We want to find the pressure at which GaB3As2N2 (Pmm2) has a minimum direct gap of 0.914 eV, give or take 0.010 eV. To do so, we run calculations with LDA in Quantum ESPRESSO. The crystal structures used here had been relaxed beforehand with a different method, rVV10. It helps to keep in mind that the calculations cover just 0, 2, 4 and 6 GPa, and nothing beyond these settings.

Starting at 0 GPa, the calculation returns 1.102 eV. The first run already used a setting at one end of the available range, and its result came out too high. That leaves only settings on one side to try, so the next run uses 2 GPa. It gives 1.054 eV. The last step went the right way but not far enough, so the next run is at 4 GPa, further on. It gives 0.919 eV. This is close enough to the target of 0.914 eV, so the search stops after three runs.